The question is at which pressure the volume per atom of TaVO5 (Cmmm) reaches 16.975 Å³, within 0.040 Å³. Calculations with PBEsol in SIESTA answer it. Runs are possible only at the following settings: 0, 1.5, 3, 4.5 and 6 GPa.

At 0 GPa, the first run gives 17.142 Å³.
Status: the value is too high. Known relation: pressure lowers the volume per atom. Next setting: 1.5 GPa. Result: 16.955 Å³.
This lies within the tolerance. The search ends after two runs.